The aim was to find, among 8 crystals of space group P-3m1 that contain selenium, a crystal with an elastic constant C33 of 18.5 GPa within 3.0 GPa. Calculations used MACE-MPA-0+D3(BJ) in MACE 0.3.16, one candidate after another. Earlier calculations give the formation energy of every candidate. These values are listed below.

| candidate | formation energy (eV/atom) |
|---|---|
| ZrSn3Se8 | −0.646 |
| TiSn3Se8 | −0.565 |
| Zr2SeS3 | −1.565 |
| RbNaSeO4 | −1.555 |
| Zr2Hf3Se10 | −1.368 |
| Sc2GaInSe6 | −0.912 |
| GaInTeSe | −0.378 |
| CsNaSeO4 | −1.517 |

The choice of candidates followed a trend from earlier results for crystals of space group P-3m1 that contain selenium. In these, the elastic constant C33 mostly falls as the formation energy rises.

The first calculation, for Sc2GaInSe6, gives 108.3 GPa. The value is too high. The next candidate, TiSn3Se8, has a higher formation energy of −0.565 eV/atom and gives 19.6 GPa. It is therefore the crystal we were looking for. The search took two runs.